## Finding the biaxial strain in the (010) plane that gives Ti3NbO8 (P2/m) a set volume per atom

The question is which biaxial strain in the (010) plane brings the volume per atom of Ti3NbO8 (P2/m) to 10.626 Å³, within 0.010 Å³. Each run uses PBEsol in VASP. Only the settings -1, -0.5, 0, +0.5 and +1 % are available for runs.

At 0 %, the result is 10.686 Å³. It is known that stretching a crystal usually gives it more volume. With the current value too high, the next setting is -1 %, giving 10.555 Å³.

A linear estimate from the last two runs puts the target near -0.46 %. The closest setting, -0.5 %, yields 10.619 Å³. That meets the target of 10.626 Å³ within tolerance. The search stops here, after three runs.

All runs, in the order made:

```
strain (%)	volume per atom (Å³)
0	10.686
-1	10.555
-0.5	10.619
```